Here is how I searched 11 films with (0001) faces for a work function of 5.47 eV, within 0.10 eV. The runs used PBEsol in VASP, one candidate at a time. Earlier calculations give the mean nearest-neighbour distance for each candidate:

```
candidate,crystal structure,film,mean nearest-neighbour distance (Å)
Lu(0001),hcp,13.4 Å,3.315
Ca2La3(0001),–,"15 Å, Ca at the surface",3.651
Au(0001),P6_3/mmc,16.8 Å,2.866
TiCoO3(0001),R-3,4.6 Å,1.845
GaCu6Sn(0001),–,"8 Å, Ga at the surface",2.575
Zr(0001),hcp,12.8 Å,3.050
Co(0001),hcp,7.9 Å,2.384
CoRh2Si2(0001),–,"10 Å, Co at the surface",2.354
GaP(0001),R-3m,19.1 Å,2.303
Zr2Ti11(0001),–,"12 Å, Zr at the surface",2.684
PtIr3(0001),P6_3/mmc,4.5 Å,2.651
```

The choice follows a trend seen for films with (0001) faces: where the mean nearest-neighbour distance is larger, the work function is mostly smaller.

The first run was for Lu(0001). It gave a work function of 3.42 eV. That falls short. A crystal with a smaller mean nearest-neighbour distance should help, so I ran CoRh2Si2(0001), whose mean nearest-neighbour distance is 2.354 Å. It gave 4.56 eV. The result was below the target. So I went to a smaller mean nearest-neighbour distance and chose TiCoO3(0001) (1.845 Å). That gave 5.46 eV. This one fits, so I stopped here.